Searching among crystals that contain aluminium for a prescribed minimum direct gap

Calculations with PBE+D3(BJ) in GPAW are performed on one candidate at a time to find which of 14 crystals that contain aluminium has a minimum direct gap of 0.5 eV, within 0.1 eV. The following table lists the candidates together with their mean nearest-neighbour distance, taken from earlier calculations.

| candidate | structure | mean nearest-neighbour distance (Å) |
|---|---|---|
| AlSb | wurtzite | 2.6586 |
| AlBBiAs | R3m | 2.2500 |
| GaAlAs2 | P-4m2 | 2.4588 |
| GaAlP2 | P-4m2 | 2.3650 |
| GaAlN2 | R3m | 1.9135 |
| Al2GaP3 | P3m1 | 2.3634 |
| Al2SbP | R3m | 2.4427 |
| ScAlCl6 | R3 | 2.3573 |
| Al2SeS | P-6m2 | 2.3842 |
| Al2Ga2AsP3 | Pm | 2.3810 |
| Al4Sb2AsP | Cm | 2.4664 |
| Al3Ga5Te8 | P3m1 | 2.5769 |
| AlGaInP3 | P3m1 | 2.3943 |
| AlGaCl6 | C2 | 2.3400 |

Earlier results indicate that, within crystals that contain aluminium, the minimum direct gap mostly falls as the mean nearest-neighbour distance rises: those with a larger mean nearest-neighbour distance have a smaller minimum direct gap. The search was directed on this basis. For Al2Ga2AsP3, the first crystal calculated, the minimum direct gap comes out as 1.4 eV. The value is too high, and Al4Sb2AsP, having a larger mean nearest-neighbour distance of 2.4664 Å, is therefore examined. It gives 0.5 eV. This crystal meets the target within the tolerance and is thus the one being looked for.